We look for the biaxial strain in the (010) plane that gives CrTeC (Pmn2_1) a mean nearest-neighbour distance of 2.115 Å, within 0.003 Å, using PBE calculations in VASP. The available runs cover -2, -1, 0, +1 and +2 % and nothing in between.

A first run at 0 % returns 2.089 Å. So far the result is too low, and stretching a crystal usually moves its atoms apart. That points the search toward +1 %, where the value becomes 2.102 Å. Drawing a straight line through the last two points puts the target near +2.0 %. The closest setting we can use is +2 %, and it yields 2.115 Å. With 2.115 Å at +2 %, the target is reached, after three runs.

All of the runs discussed above are gathered here in the order they were performed.

```json
[
  {"strain (%)": 0, "mean nearest-neighbour distance (Å)": 2.089},
  {"strain (%)": 1, "mean nearest-neighbour distance (Å)": 2.102},
  {"strain (%)": 2, "mean nearest-neighbour distance (Å)": 2.115}
]
```